Question: what share of Te replaced by S gives NbTe2 (CdI2 type) a volume per atom of 26.602 Å³, within 0.400 Å³? The runs below use r2SCAN+D3(BJ) as implemented in VASP. Runs are available at 0, 12.5, 50, 87.5 and 100 % and at no other settings.

I start at 100 % and obtain 19.257 Å³. My first run used the setting at one end of the range, and its result came out too low. That leaves only settings on one side, so I ran 50 % next, which gives 23.090 Å³. From a straight line through the last two points, the target lies at roughly 4 %. I use 0 % and get 26.853 Å³. This result lies within the tolerance of the target, and I stop after three runs.